Target: an elastic constant C11 of 196.8 GPa, within 4.0 GPa, among 11 crystals of space group P-3m1. Each candidate is calculated separately with vdW-DF-C09 in SIESTA. The table lists the mean nearest-neighbour distance of each candidate, known from previous calculations.

```
candidate  mean nearest-neighbour distance (Å)
PtSeS                                    2.480
ZrSnSe4                                  2.718
ZnNiBi2                                  2.658
NbSn3S8                                  2.539
CdAg2S2                                  2.647
Ag2PbS2                                  2.693
Mg3P2                                    2.602
ZrSnTe4                                  2.936
Sc2Zn2S5                                 2.489
La2O3                                    2.426
CdH2O2                                   1.257
```

The choice leans on earlier results for crystals of space group P-3m1, where a larger mean nearest-neighbour distance has mostly meant a lower elastic constant C11. Starting with La2O3, the calculated elastic constant C11 is 226.8 GPa. The result is above the target, so the next candidate should have a larger mean nearest-neighbour distance. ZrSnSe4 has 2.718 Å and comes out at 115.3 GPa. The last two results, joined by a straight line, point to a mean nearest-neighbour distance of about 2.505 Å. Among the candidates left, Sc2Zn2S5 is nearest, with 2.489 Å, and gives 147.8 GPa. The result is below the target, so the next candidate should have a smaller mean nearest-neighbour distance. PtSeS has 2.480 Å and comes out at 199.2 GPa. That matches the target of 196.8 GPa, and the search is done after four runs.